Matching a required formation energy within crystals of space group Immm

Which of 10 crystals of space group Immm has a formation energy of −2.01 eV/atom, within 0.10 eV/atom? Formation energy is calculated for one candidate at a time with PBEsol in VASP 6.6.1.

The table lists the mean nearest-neighbour distance of every candidate, taken from earlier calculations.

| candidate | mean nearest-neighbour distance (Å) |
|---|---|
| Ca3Zn4Sb4 | 2.852 |
| Mn2FeCo | 2.399 |
| Lu2TaNbO8 | 2.010 |
| Mg3ZnF8 | 1.992 |
| Ni2Au | 2.524 |
| Zr4TiN5 | 2.223 |
| HfTi2CN2 | 2.159 |
| InBi2N3 | 2.383 |
| Ca2FeO3 | 2.026 |
| ScZr2N3 | 2.252 |

In earlier results for crystals of space group Immm, mean nearest-neighbour distance and formation energy mostly rise together: a larger mean nearest-neighbour distance means a higher formation energy. This informs which candidate is tried. Candidate 1: Lu2TaNbO8, result −3.17 eV/atom. Since the value is below the target, Zr4TiN5 is chosen for its larger mean nearest-neighbour distance (2.223 Å). Result: −1.93 eV/atom. The result matches −2.01 eV/atom, so this crystal is the one sought. The search ends after two runs.